## Which of the crystals that contain gold has the wanted density

I want to find which of 10 crystals that contain gold has a density of 10.42 g/cm³, within 0.40 g/cm³. I calculate the density one candidate at a time with PBE in VASP. Below are the candidates with their known mean atomic mass.

| candidate | mean atomic mass (u) |
|---|---|
| LaAu2Sn (Heusler) | 162.89 |
| LaAuO2 (R-3m) | 91.97 |
| Zn3Au (Fm-3m) | 98.28 |
| AuP2I (Pmma) | 96.45 |
| Cs2YAuI6 (P4/mmm) | 131.31 |
| In2Ag9Au (Cmmm) | 116.45 |
| Mn2CuAuSb2 (Cm) | 102.32 |
| AuW (CsCl type) | 190.41 |
| Au3Pd (Fm-3m) | 174.33 |
| Zn8AgAu7 (Pm-3m) | 125.61 |

For crystals that contain gold, earlier results suggest that the density is mostly higher when the mean atomic mass is higher. I pick the next candidate with this in mind. My first calculation is for Au3Pd. The result is 16.70 g/cm³. To bring the value down I go to a lower mean atomic mass: Zn8AgAu7 at 125.61 u gives 12.91 g/cm³. Drawing a straight line through the two most recent results, the target corresponds to a mean atomic mass of roughly 93.60 u. Of the candidates left, LaAuO2 (91.97 u) is nearest, and its result is 7.77 g/cm³. The last two results define a straight line that reaches the target at a mean atomic mass of about 109.31 u. Of the candidates not yet calculated, Mn2CuAuSb2 (102.32 u) is closest, and its result is 8.27 g/cm³. The value falls short, so the next candidate is In2Ag9Au, with the higher mean atomic mass of 116.45 u. I get 10.40 g/cm³. The result is close enough to 10.42 g/cm³, which makes this the crystal I was after.